### Setting the biaxial strain in the (0001) plane to match a wanted volume per atom for Cd4Te2SeS (P3m1)

We want to find the biaxial strain in the (0001) plane at which Cd4Te2SeS (P3m1) has a volume per atom of 29.68 Å³, give or take 0.05 Å³. The runs use WC in Quantum ESPRESSO. You can choose from -1.5, -0.75, 0, +0.75 and +1.5 %. Other settings cannot be run.

The first run, at 0 %, gives 30.17 Å³. Running -1.5 % next gives 29.69 Å³. This setting was chosen because the value was too high and stretching a crystal usually gives it more volume. This meets the target within the tolerance. The search took two runs in total.